### AlGaS3 (Cm): setting the lattice parameter c by share of S replaced by Se

At what share of S replaced by Se does the lattice parameter c of AlGaS3 (Cm) reach 7.217 Å, within 0.020 Å? Calculations with PET-OMAD-S in UPET 0.3.1 answer this. Only a limited set of settings is available. It consists of 0, 33.3, 50, 83.3 and 100 %.

The search begins at 50 %, with a result of 7.147 Å.

Below target. To learn which way to move, a second run is made at 0 %. It gives 6.954 Å.

The linear estimate from the last two runs is 68 %. Nearest to that is 83.3 %, which gives 7.231 Å.

The result matches 7.217 Å within the tolerance. We stop here.